# Matching a target minimum direct gap within a set of crystals that contain gallium

Here the aim was a minimum direct gap of 2.839 eV, within 0.070 eV, among 9 crystals that contain gallium. Each candidate was calculated in turn at the PBEsol level in Elk. Prior to these calculations, all structures were relaxed with LDA. Already known for all candidates, the mean atomic mass is shown below.

| candidate | mean atomic mass (u) |
|---|---|
| ScGaN2 (R-3m) | 35.7 |
| GaN (wurtzite) | 41.9 |
| GaAlSb2 (P3m1) | 85.1 |
| YScGaN3 (P3m1) | 40.9 |
| GaP (zinc blende) | 50.3 |
| GaP (wurtzite) | 50.3 |
| AlGaSbP (P3m1) | 62.4 |
| GaAlAs2 (P-4m2) | 61.6 |
| GaP (R-3m) | 50.3 |

The choice of the next candidate was based on earlier results for crystals that contain gallium, in which a higher mean atomic mass mostly accompanies a smaller minimum direct gap.

The first candidate, GaAlAs2, gives a minimum direct gap of 1.175 eV. Next, ScGaN2 was chosen for its lower mean atomic mass of 35.7 u, since the previous value was too low. It yields 2.849 eV. No other candidates were needed, because this crystal meets the target of 2.839 eV within the tolerance.